The task is to find the strain along [110] under uniaxial stress at which the volume per atom of Ca3SbAs (Pm-3m) reaches 31.877 Å³, within 0.030 Å³. PBE+D3(BJ) calculations in Quantum ESPRESSO provide the answer. The setup permits calculations at -2.4, -1.2, 0, +1.2 and +2.4 % and at no other settings.

A first calculation at 0 % returns 31.709 Å³.

The current result is too low, and stretching a crystal usually gives it more volume. The search therefore tries +2.4 % next and obtains 32.054 Å³.

A linear estimate from the last two results points to roughly +1.2 %, so the next run goes to +1.2 %, the closest available setting, and returns 31.871 Å³.

This is close enough to 31.877 Å³ to meet the tolerance, so no further runs follow.